# Identification of a crystal with a target band gap among crystals of space group R3m that contain sulfur

Among 8 crystals of space group R3m that contain sulfur, one is to be found whose band gap equals 1.43 eV within a tolerance of 0.08 eV. The candidates are calculated one after another, with MS2 in VASP. Before the values were computed, the structures were relaxed with PBEsol. Below, each candidate is listed together with its known mean atomic mass.

```
candidate   mean atomic mass (u)
Mg2TeS                     52.07
Hg5TeSe2S2                135.26
CdHg4S5                   107.51
Mg4TeSeS2                  45.99
Zn5TeSe2S2                 67.66
ScAgS2                     54.24
LiGaTeS                    59.08
Zn4CdS5                    53.42
```

Earlier results for crystals of space group R3m that contain sulfur show that those with a higher mean atomic mass mostly have a smaller band gap. This is used to guide the choice of the next candidate.

1. A first calculation is made for Mg4TeSeS2, giving 1.91 eV.
2. Since the result exceeds the target, the next candidate should have a higher mean atomic mass. Zn5TeSe2S2 is chosen (67.66 u), and 0.66 eV is obtained.
3. If the last two results are joined by a straight line, the target corresponds to a mean atomic mass of roughly 54.31 u. Among those not yet calculated, ScAgS2 (54.24 u) is nearest, and the result is 1.45 eV.

The search is concluded here, as this crystal gives the required value.